## Finding a prescribed minimum direct gap within crystals of space group P-6m2

Using optB88-vdW in CP2K, we calculate the minimum direct gap of one candidate after another from 11 crystals of space group P-6m2 until one comes within 0.07 eV of 2.39 eV. Previous calculations provide the volume per atom of each candidate, and the table below gathers them together.

```
candidate  volume per atom (Å³)
LuPbAsI2                  44.81
ZnCdSeS                   27.04
ScZn2Se3F                 18.14
Ca5ZnO6                   15.94
WMoTe4                    27.26
WMoS4                     18.27
ZnPbTe2                   39.56
BP                        16.34
BN                         8.96
GaInSe2                   28.29
ZnSnS2                    28.21
```

Earlier results for crystals of space group P-6m2 show that those with a larger volume per atom mostly have a smaller minimum direct gap. This guides the choice of the next candidate.

The search begins with ZnSnS2, for which the calculation gives 0.70 eV. Since the value falls short of the target, the next candidate should have a smaller volume per atom. This is BP, at 16.34 Å³, which yields 0.87 eV. The result is below the target. We therefore move to a smaller volume per atom and take BN (8.96 Å³), which gives 4.52 eV. Assuming a straight line through the last two results gives an estimated volume per atom of 13.27 Å³. Of the candidates still open, Ca5ZnO6, with 15.94 Å³, is closest. It gives 2.40 eV. This crystal meets the requirement, and the search is complete.